## Finding a target band gap among crystals of three elements

The goal is a crystal with a band gap of 0.887 eV. A deviation of up to 0.200 eV is accepted. There are 12 crystals of three elements to choose from. We calculate them one by one with WC in PySCF. The geometries come from an earlier relaxation with PBEsol.

We already know the mean atomic mass of every candidate. The values are listed here.

```json
[
  {"candidate": "Si2GeO6", "structure": "C222", "mean atomic mass (u)": 24.98},
  {"candidate": "NaHO", "structure": "P2_1/m", "mean atomic mass (u)": 13.33},
  {"candidate": "AlBN2", "structure": "P3m1", "mean atomic mass (u)": 16.45},
  {"candidate": "YNiSb", "structure": "half-Heusler", "mean atomic mass (u)": 89.79},
  {"candidate": "TiSnO3", "structure": "cubic perovskite", "mean atomic mass (u)": 42.91},
  {"candidate": "Nb2AsP", "structure": "Imm2", "mean atomic mass (u)": 72.93},
  {"candidate": "YScN2", "structure": "P4/mmm", "mean atomic mass (u)": 40.47},
  {"candidate": "Sc3AlN4", "structure": "P-43m", "mean atomic mass (u)": 27.23},
  {"candidate": "InAlSb2", "structure": "P-4m2", "mean atomic mass (u)": 96.33},
  {"candidate": "LaNiSb", "structure": "half-Heusler", "mean atomic mass (u)": 106.45},
  {"candidate": "ErHgSn", "structure": "half-Heusler", "mean atomic mass (u)": 162.19},
  {"candidate": "HgPbS2", "structure": "P4/mmm", "mean atomic mass (u)": 117.98}
]
```

Earlier results for crystals of three elements show that those with a higher mean atomic mass mostly have a smaller band gap. This guides the choice of candidate.

The first candidate is Sc3AlN4. Its band gap comes out at 2.447 eV. The result is too high. We turn to a higher mean atomic mass and choose Nb2AsP (72.93 u). It yields 0.000 eV. A linear estimate from the last two results points to a mean atomic mass near 56.36 u. The closest remaining candidate is TiSnO3 (42.91 u). Its result is 0.916 eV. This meets the target of 0.887 eV, so the search ends here.